## Finding the pressure at which AlB7N8 (Fmm2) reaches a target volume per atom

Finding the pressure at which the volume per atom of AlB7N8 (Fmm2) is 9.11 Å³, within 0.03 Å³, took several PET-OMAD-S+D3(BJ) calculations in UPET, which I describe below. Bear in mind that the calculations can be set up at 0, 0.5, 1 and 2 GPa and at no other settings.

At 0 GPa, the first calculation came out at 9.17 Å³. The value so far was too high, and since pressure lowers the volume per atom, the next setting had to lie on the side that corrects this. I chose 0.5 GPa, which gave 9.03 Å³. No setting reached the target in the end. 0 GPa and 0.5 GPa are neighbours among the available settings, and 9.11 Å³ lies between their results, yet neither result falls within the tolerance. The closer of the two is 0 GPa, with 9.17 Å³, and a straight line between them reaches the target at about 0.21 GPa.